For InP (zinc blende), I determine with r2SCAN calculations in VASP 6.6.1 the biaxial strain in the (110) plane at which the maximum zone-centre phonon frequency without LO shift comes to 306 cm⁻¹ within 1 cm⁻¹. The settings available to me were -2.25, -1.5, -0.75 and 0 %, and I have no results in between.

My first run, at 0 %, gives 295 cm⁻¹. My first result, obtained at one limit of the settings, was below the target. With only one direction left to explore, I ran -1.5 % next and obtained 305 cm⁻¹. This matches the target of 306 cm⁻¹ within the tolerance, so I stopped the search after two runs.